## Selecting from crystals of space group Cm by band gap

Problem: find one of 12 crystals of space group Cm with a band gap of 2.091 eV, allowing 0.100 eV. Calculations use HSE06@PBE in GPAW, one candidate at a time. Structural relaxation was carried out separately, with PBEsol, prior to these calculations. The table lists the known mean atomic mass of every candidate.

| candidate | mean atomic mass (u) |
|---|---|
| Cd4HgS5 | 81 |
| Cd6TeSe2S3 | 88 |
| AlGa2BN4 | 29 |
| LaAs3O8 | 41 |
| Na3TaNb2O9 | 39 |
| AlGa5In2N8 | 45 |
| ZnCd3SeS3 | 72 |
| Al2In3As4P | 73 |
| Al5As4P | 47 |
| InAlSb2 | 96 |
| YAl4GaN6 | 29 |
| AlInB6N8 | 20 |

Earlier results for crystals of space group Cm show that those with a higher mean atomic mass mostly have a smaller band gap. This guides the choice of the next candidate.

The first run concerns Na3TaNb2O9 and gives 4.008 eV. This result is too high. A crystal with a higher mean atomic mass is tried next. That is Cd4HgS5, with a mean atomic mass of 81 u. It gives 1.647 eV. A linear estimate based on the last two runs points to a mean atomic mass of about 73 u. Al2In3As4P, at 73 u, is the nearest remaining choice and gives 1.318 eV. The rule of thumb fails for Al2In3As4P: its result is further from the target. The mean atomic mass does not account for everything, so the search goes on. We are below the target. We pick a crystal with a lower mean atomic mass. That is AlGa5In2N8, with 45 u, and it gives 2.346 eV. A straight line through the last two results puts the target at a mean atomic mass of about 52 u. Of the remaining candidates, Al5As4P comes nearest (47 u). It gives 2.096 eV. The condition is satisfied, and the search is complete after five runs.